The aim of this part was to find the biaxial strain in the (110) plane at which the in-plane stress of Ge3Pb (P-4m2) reached -0.8 GPa, within 0.1 GPa. To answer this, calculations were run with PBEsol in Quantum ESPRESSO. Calculations could be done only for the settings -1, -0.5, +0.5 and +1 %, and no values between or beyond these were available.

The search began at -0.5 %, with a result of -0.4 GPa.

At this point the value was too high. From physics, more stretching needs more tensile stress. Following this, -1 % was run next and gave -0.8 GPa.

This met the target of -0.8 GPa within the tolerance, so the search was complete.